The aim is the pressure at which ZrHfO4 (Pc) has a density of 8.03 g/cm³, to within 0.02 g/cm³. Calculations use PET-OMat-S in UPET. Only the settings 0, 2.5, 5, 7.5 and 10 GPa are available for calculation, and no values in between can be run.

The first run, at 0 GPa, gives 7.79 g/cm³. It is known that pressure raises the density. Because the current value is too low, the next run used 2.5 GPa and obtained 7.89 g/cm³. The last two runs, joined by a straight line, point to about 6.0 GPa. At 5 GPa, the nearest available setting, the result is 8.04 g/cm³. This is within the tolerance. The search is complete after three runs.